### Finding the biaxial strain in the (001) plane that gives Ir (fcc) a chosen basal-plane Drude plasma energy

The question here is at which biaxial strain in the (001) plane the basal-plane Drude plasma energy of Ir (fcc) reaches 10.53 eV, to within 0.03 eV. We answer it with r2SCAN calculations in the unnamed plane-wave code. The calculations can only be run at the following settings: -3, -1.5, +1.5 and +3 %.

To start, we try -1.5 %, which gives 10.96 eV.

We are above the target. To learn which way to go, we need a second run, and at -3 % it gives 11.06 eV.

Since the result moved further from the target, we switch to the other side and run at +1.5 %, which yields 10.64 eV.

Drawing a straight line through the last two results, we expect the target near +2.7 %. We take the closest setting we can, +3 %, and get 10.53 eV.

That is close enough to the target of 10.53 eV, and no further runs were needed. In total the search took four runs.